Locating a target minimum optical phonon frequency within crystals that contain zinc

Target: minimum optical phonon frequency of 32.22 cm⁻¹, tolerance 3.00 cm⁻¹. Candidates: 11 crystals that contain zinc. Method: PBEsol. Program: VASP 6.6.1. Calculations are made one candidate at a time.

The candidates and their bulk modulus, as obtained in earlier calculations:

| candidate | structure | bulk modulus (GPa) |
|---|---|---|
| Zn2TeS | P3m1 | 60.00 |
| LiZnGe | P6_3mc | 57.85 |
| MgZn4CdO6 | P2/m | 173.10 |
| Sc4ZnCdO8 | F-43m | 156.53 |
| Mg2ZnC3N6 | C2/m | 109.74 |
| Zn3SnSe2S2 | Cmm2 | 49.16 |
| ZnCu2GeTe4 | I-42m | 55.64 |
| ZnBeCdTe3 | P3m1 | 48.67 |
| Zn2CdO3 | I-4m2 | 130.54 |
| Zn3CdO4 | P3m1 | 129.42 |
| ZnBeTeSe | R3m | 62.50 |

Among crystals that contain zinc, a higher bulk modulus has mostly gone with a higher minimum optical phonon frequency in earlier results. The next candidate is chosen on this basis.

For Zn2TeS, the first crystal calculated, the minimum optical phonon frequency comes out as 47.87 cm⁻¹. The value is too high. Zn3SnSe2S2, with its lower bulk modulus of 49.16 GPa, is calculated next and yields 37.27 cm⁻¹. Above target. Selecting a lower bulk modulus: ZnBeCdTe3, bulk modulus 48.67 GPa, result 30.85 cm⁻¹. This is the crystal that was looked for. No further candidates are examined.